## Matching a target band gap among crystals that contain chlorine

Among 13 crystals that contain chlorine, a crystal with a band gap of 0.9 eV, within 0.2 eV, was sought. Candidates were calculated one after another with PBE in FLEUR MaX-R8.1. The geometries used here came from an earlier relaxation with r2SCAN.

The candidates and their known values of mean atomic mass were as follows.

```
candidate                   mean atomic mass (u)
CsCl (rock salt)                           84.18
TlHgCl3 (cubic perovskite)                102.26
CaClF (P4/nmm)                             31.51
AgCl (rock salt)                           71.66
NaCl (rock salt)                           29.22
KCl (rock salt)                            37.27
CsSnIBrCl (P4/mmm)                         98.77
RbCl (rock salt)                           60.46
CaCl2 (fluorite)                           36.99
LiCuCl2 (R-3m)                             35.35
Ag2PtCl6 (Fm-3m)                           69.28
AlCdS2Cl (P2/m)                            47.79
LiCl (rock salt)                           21.20
```

Among crystals that contain chlorine, a higher mean atomic mass had mostly gone with a smaller band gap in earlier results, and the candidates were chosen accordingly.

Ag2PtCl6 was calculated first and gave 1.4 eV.

This was too high, so a crystal with a higher mean atomic mass came next: AgCl, with 71.66 u. It gave 0.9 eV.

The result matched the target of 0.9 eV within the tolerance, so this crystal was the one sought.